For 13 crystals that contain chlorine, the question is which one reaches a minimum direct gap of 0.909 eV within 0.100 eV. One candidate after another is calculated with PBEsol+D3(BJ), using GPAW. For the relaxation of the structures, which was done first, PBE+D3(BJ) was used. Listed below is the mean atomic mass of each candidate, known before the search.

\begin{tabular}{lrr}
\hline
candidate & structure & mean atomic mass (u) \\
\hline
BiClO & P4/nmm & 86.81 \\
AlAgBr2Cl2 & Cm & 60.93 \\
ZnHgCl4 & P-4m2 & 67.96 \\
Mg2ZnCl6 & C2/m & 36.30 \\
Zn2GeP2Cl2 & C2 & 48.03 \\
LiBiCl4 & C2/m & 59.62 \\
Ag4I3Cl & P3m1 & 105.95 \\
CaMgCd2Cl8 & P2/m & 47.73 \\
AlCuBr2Cl2 & Cm & 53.54 \\
Cd2Hg2I5Cl3 & Pmm2 & 113.90 \\
Cd3HgBr3Cl5 & Cm & 79.57 \\
BiTeCl & P6\_3mc & 124.01 \\
GaSbI3Cl3 & P3 & 84.82 \\
\hline
\end{tabular}

Earlier results for crystals that contain chlorine show that those with a higher mean atomic mass mostly have a smaller minimum direct gap, and this guides the choice.

Calculation begins with AlAgBr2Cl2, which gives 2.436 eV. A higher mean atomic mass is needed after this high result, and Ag4I3Cl, at 105.95 u, is calculated next, giving 0.969 eV. That crystal meets the target of 0.909 eV, and the search stops here.